This entry tracks the search for the biaxial strain in the (010) plane that brings the volume per atom of LuVHg (I4mm) to 20.72 Å³, within 0.05 Å³, using MACE-MPA-0 calculations in MACE 0.3.16. Keep in mind that results exist only at -3, -2, -1 and 0 %.

We start at 0 %, which gives 21.04 Å³. The value so far is too high. Since stretching a crystal usually gives it more volume, the next setting to try is -2 %, which gives 20.36 Å³. The last two points, joined by a straight line, hit the target at about -0.9 %. At -1 %, the nearest setting on offer, the result is 20.70 Å³. That meets the target: at -1 % the value is 20.70 Å³, after three runs.